This section searches 11 crystals of space group I4/mcm for one with a formation energy of -0.74 eV/atom to within 0.10 eV/atom, calculating the formation energy of each candidate in turn with LDA in the unnamed plane-wave code.

Table: mean nearest-neighbour distance of the candidates, from earlier calculations.

| candidate | mean nearest-neighbour distance (Å) |
|---|---|
| Hf2Ir | 2.738 |
| EuTiO3 | 2.044 |
| AuPb2 | 2.980 |
| Ba3HfO5 | 2.257 |
| Al3Mo5 | 2.536 |
| Li2Au | 2.631 |
| Mo5Ge3 | 2.527 |
| Na2Au | 2.893 |
| Mo5Si3 | 2.484 |
| Ba3GeO5 | 2.157 |
| Ba3VO5 | 2.168 |

In earlier results for crystals of space group I4/mcm, mean nearest-neighbour distance and formation energy mostly rise together, with a larger mean nearest-neighbour distance corresponding to a higher formation energy. Candidates are chosen accordingly. Na2Au is taken first. Result: -0.24 eV/atom. Above target, so the next choice is Hf2Ir, with a smaller mean nearest-neighbour distance of 2.738 Å. It yields -0.68 eV/atom. Hf2Ir gives -0.68 eV/atom and so meets the target.